For FeNiPd2 (P4/mmm), we look for the biaxial strain in the (001) plane at which the density comes to 10.008 g/cm³, allowing a deviation of 0.009 g/cm³. Each run uses MACE-MPA-0 in MACE 0.3.16. Calculations are available only at the following settings: -1, 0, +1 and +2 %.

We begin at 0 % and obtain 9.948 g/cm³. So far the result is too low. We know that stretching a crystal usually lowers its density. Following that, the next run uses -1 % and yields 10.008 g/cm³. That value lies close enough to the target of 10.008 g/cm³, and the search stops after two runs.